One candidate at a time, LDA calculations in Quantum ESPRESSO give the minimum direct gap of 15 crystals of two elements, until one reaches 3.30 eV within 0.20 eV. These calculations start from structures relaxed with another method, r2SCAN+D3(BJ).

For all candidates, the mean atomic mass is known beforehand:

```json
[
  {"candidate": "H2O", "structure": "P4_2nm", "mean atomic mass (u)": 6.0},
  {"candidate": "AuCl3", "structure": "P2_1/c", "mean atomic mass (u)": 75.8},
  {"candidate": "AlCl3", "structure": "C2/m", "mean atomic mass (u)": 33.3},
  {"candidate": "H2O", "structure": "Cmc2_1", "mean atomic mass (u)": 6.0},
  {"candidate": "HgBr", "structure": "I4/mmm", "mean atomic mass (u)": 140.2},
  {"candidate": "PBr3", "structure": "P6_3", "mean atomic mass (u)": 67.7},
  {"candidate": "SeI", "structure": "Aea2", "mean atomic mass (u)": 102.9},
  {"candidate": "CdCl2", "structure": "R-3m", "mean atomic mass (u)": 61.1},
  {"candidate": "ZnSe", "structure": "wurtzite", "mean atomic mass (u)": 72.2},
  {"candidate": "MgI2", "structure": "CdI2 type", "mean atomic mass (u)": 92.7},
  {"candidate": "SiBr3", "structure": "C2/m", "mean atomic mass (u)": 66.9},
  {"candidate": "HfSe2", "structure": "CdI2 type", "mean atomic mass (u)": 112.1},
  {"candidate": "Tl2O", "structure": "R-3m", "mean atomic mass (u)": 141.6},
  {"candidate": "ZrSe2", "structure": "CdI2 type", "mean atomic mass (u)": 83.1},
  {"candidate": "H2O", "structure": "C222_1", "mean atomic mass (u)": 6.0}
]
```

The choice of candidate follows a trend from earlier results for crystals of two elements: where the mean atomic mass is higher, the minimum direct gap is mostly smaller.

The first run, for Tl2O, yields a minimum direct gap of 0.55 eV.

The result is too low, so the next candidate has a lower mean atomic mass: AuCl3, with 75.8 u. It gives 1.16 eV.

The result lies below the target. Next is AlCl3, whose mean atomic mass of 33.3 u is lower, and the calculation gives 4.98 eV.

From the last two results, a linear estimate puts the target at about 52.0 u in mean atomic mass. Among those left, CdCl2 is nearest at 61.1 u, and its result is 3.35 eV.

The value meets the target 3.30 eV within the tolerance, so this crystal is the result of the search.